**Screening crystals of space group I4/mcm for a target band gap**

Using the unnamed code and HSEsol, the band gap of 8 crystals of space group I4/mcm is calculated candidate by candidate until one reaches 4.435 eV within 0.100 eV. These values were computed on structures relaxed beforehand with r2SCAN. We start from the mean atomic mass, which is known for all candidates:

| candidate | mean atomic mass (u) |
|---|---|
| ScAlO3 | 24 |
| AlBiO3 | 57 |
| Nb2Ni | 82 |
| AlGaO3 | 29 |
| ZnPbTe2 | 132 |
| CoMo2 | 84 |
| VMo4Si2Ge | 70 |
| AlInO3 | 38 |

Among crystals of space group I4/mcm, earlier results show that the band gap is mostly smaller where the mean atomic mass is higher. This rule guides the search.

1. Starting with AlGaO3, the calculation gives a band gap of 1.897 eV.
2. Too low, then. Next is ScAlO3, whose mean atomic mass of 24 u is lower, and it yields 4.449 eV.

This is the crystal we were looking for, so the search ends.